**Target shear modulus in crystals of three elements**

The shear modulus of 13 crystals of three elements is calculated one by one with PET-MAD-S 1.6 (UPET 0.3.1) until one reaches 128 GPa within 5 GPa.

Earlier calculations give the following volume per atom for the candidates.

| candidate | structure | volume per atom (Å³) |
|---|---|---|
| Nb2GeSe | Imm2 | 17.66 |
| TiMoSi2 | Pmmm | 14.19 |
| V3Si4As2 | C222 | 13.19 |
| TiWSi4 | C2/m | 13.58 |
| Al4GaN5 | I-4 | 10.63 |
| InCuTe2 | P3m1 | 30.23 |
| OsBiP | Pmn2_1 | 19.33 |
| Sc2AlRu3 | P-3m1 | 15.34 |
| NaAsF4 | R-3m | 12.60 |
| TiMo3N2 | Imm2 | 11.89 |
| TaMoC2 | P4/mmm | 10.74 |
| NbMo3N4 | C2/m | 10.22 |
| Al6Cu2Ru | Cmmm | 16.23 |

The choice of candidates relies on earlier results for crystals of three elements, in which a larger volume per atom has mostly come with a lower shear modulus.

Began with TiMoSi2, which gives 54 GPa. Below target, so smaller volume per atom next: NbMo3N4, volume per atom 10.22 Å³, gives 170 GPa. Linear estimate: volume per atom about 11.66 Å³. Closest remaining candidate TiMo3N2 (11.89 Å³): 110 GPa. Linear estimate puts the volume per atom at about 11.39 Å³, so TaMoC2 (10.74 Å³) is next. It gives 121 GPa. This is too low, so the next candidate has a smaller volume per atom: Al4GaN5, with 10.63 Å³. It gives 128 GPa. That meets the target of 128 GPa, so this crystal is the one looked for. Stopped after five runs.